On the strain along [001] under uniaxial stress at which TaSnSe4 (P2/m) attains a set density

The strain along [001] under uniaxial stress is to be found at which TaSnSe4 (P2/m) has a density of 6.979 g/cm³, within 0.007 g/cm³. Calculations are done with PBE+D3(BJ) in the unnamed code. The available settings are limited to 0, +1.5, +3 and +4.5 %.

A first run at 0 % gives 7.038 g/cm³. The value so far is too high. Since stretching a crystal usually lowers its density, +3 % was run next. It gave 6.963 g/cm³.

A run at +1.5 % follows, between 0 % and +3 %, whose results enclose the target. It gives 7.000 g/cm³. +1.5 % and +3 % are neighbouring settings. The target of 6.979 g/cm³ lies between their results, but neither is within the tolerance. The closest is +3 %, with 6.963 g/cm³. Linear interpolation between the two results puts the target at about +2.4 %.